The task is to find which of 11 crystals that contain iron has a mean nearest-neighbour distance of 2.501 Å, within 0.020 Å. The mean nearest-neighbour distance is calculated for one candidate at a time with MACE-MPA-0 in MACE 0.3.16. The known mean atomic mass of the candidates is as follows.

```
candidate             mean atomic mass (u)
GaFe3O6 (R3)                         33.33
Fe3WSb4 (P2/m)                      104.80
Fe3Co4Pt (Cmmm)                      74.79
Zn2Fe6BN (P4/mmm)                    49.06
Fe2CoNi (P4/mmm)                     57.33
Fe2Ni2PdPt3 (Pmm2)                  115.09
Sc3ZrHf2FeTe2 (Amm2)                 99.35
TiMnFe4 (P-6m2)                      54.36
FeNiB (Fmmm)                         41.78
Fe2NiPt (R3m)                        91.37
MnFeCo3Ni3 (P4mm)                    57.96
```

Among crystals that contain iron, a higher mean atomic mass mostly goes with a larger mean nearest-neighbour distance, according to earlier results. This guides the choice of candidates. Calculation of TiMnFe4 comes first and gives 2.452 Å. The result lies below the target. Next is MnFeCo3Ni3, whose mean atomic mass of 57.96 u is higher, and the calculation gives 2.500 Å. That is within the tolerance, which ends the search with this crystal.